### Which of the crystals that contain oxygen has the minimum direct gap I want?

Here the task is to find, among 10 crystals that contain oxygen, a crystal whose minimum direct gap is 4.4 eV, with a tolerance of 0.1 eV. Each candidate is calculated separately with r2SCAN+D4, running the unnamed code. For the structures I relied on a prior relaxation with r2SCAN, a separate method from the one behind these numbers. The table below lists the mean atomic mass of each candidate, which is already known.

```
candidate	structure	mean atomic mass (u)
Lu2O3	C2/m	80
Cd2SO	P4/mmm	68
AlAgO2	R-3m	42
CaSb2O6	P-31m	42
Al2O3	C2/m	20
Cu2O	Pn-3m	48
MgZn4O5	C2/m	37
MgZn2Cd3O6	P31m	49
Mg5Zn2O7	C2/m	26
LaBiTe2O	P4/nmm	124
```

Within crystals that contain oxygen, earlier results point to a trend: the mean atomic mass and the minimum direct gap mostly move in opposite directions. I choose the next candidate with this in mind.

The first candidate is MgZn4O5. It gives 2.4 eV. Since the value lies below the target, I choose a crystal with a lower mean atomic mass. This is Al2O3 (20 u), which gives 5.9 eV. From a linear estimate based on the last two results, the target should lie near a mean atomic mass of 27 u. The closest remaining candidate is Mg5Zn2O7 (26 u). It gives 4.5 eV. The result lies within the tolerance of the target, which makes this the crystal I wanted.